We calculate the electron affinity of 15 sheets that contain bromine one after the other with PBE in GPAW 26.7.0, until a value lies within 0.070 eV of 2.516 eV.

The candidates and their band gaps, as obtained in earlier calculations, are as follows.

```
candidate   band gap (eV)
Zn2SnBr6              2.8
CaCdBr4               3.3
SrCdBr4               3.2
TiCdBrCl5             1.8
MgCdBr4               3.4
PbBrCl                2.9
ZnSnBr6               2.0
LiBrO4                3.1
Zn2Br3Cl              3.5
BiBr3                 3.0
ZrBrN                 1.8
MgCdHg2Br8            2.2
Cd2SnBr6              2.6
In2PBr                0.3
Mg2Br3Cl              4.8
```

For sheets that contain bromine, earlier results indicate that the electron affinity is mostly smaller where the band gap is larger. The choice of candidates follows this trend.

First, ZrBrN is calculated. Its electron affinity is 4.657 eV. That is too high, so a crystal with a larger band gap comes next: Mg2Br3Cl, with a band gap of 4.8 eV. It gives 2.551 eV. This value matches the target of 2.516 eV within the tolerance, so the search ends with this crystal.